Using CP2K with PBE, we searched for the share of Cl replaced by Br that brought the effective electron mass of NaCl (rock salt) to 0.376 mₑ, within a tolerance of 0.004 mₑ. The crystal structures had been relaxed with PBEsol before these calculations. Only the settings 0, 25, 50, 75 and 100 % were available for the calculations.

We started at 100 % and obtained 0.315 mₑ. With the first result too low at an end of the available range, all remaining candidates lay on a single side. 75 % was tried next and gave 0.333 mₑ. A linear estimate from the last two runs placed the target near 15 %. The run at 25 %, the closest available setting, yielded 0.375 mₑ. At 25 %, the 0.375 mₑ obtained met the target. The search required three runs.